Finding the pressure that gives TiNb3N4 (Pm-3m) a chosen volume per atom

At what pressure does the volume per atom of TiNb3N4 (Pm-3m) reach 10.07 Å³, within 0.03 Å³? We answer this with calculations using PBEsol in VASP. Only the following settings are available for runs: 0, 5, 10, 15 and 20 GPa.

We begin at 0 GPa and obtain 10.23 Å³. Here pressure lowers the volume per atom. With the value so far too high, that places the next run at 10 GPa, and the result there is 9.94 Å³. A straight line through the last two runs reaches the target at about 5.5 GPa. The nearest available setting is 5 GPa, which gives 10.08 Å³. Since this is within the tolerance, the search is finished after three runs.